I look for the biaxial strain in the (001) plane that gives Hf3Si3N8 (C2) a minimum direct gap of 3.03 eV, within 0.01 eV. Method: HSE06@PBE, run in GPAW 26.7.0. Before computing the values, I relaxed the structures with r2SCAN. I have no settings other than -0.5, 0, +0.5 and +1 % to work with.

The first run, at +1 %, gives 3.15 eV. I started at one end of the available settings and the value was too high. Every remaining setting lies on one side. With +0.5 % the value is 3.11 eV. A linear estimate gives about −0.50 %. I take −0.5 %, the nearest setting, and get 3.03 eV. This is close enough to 3.03 eV. The search ends after three runs.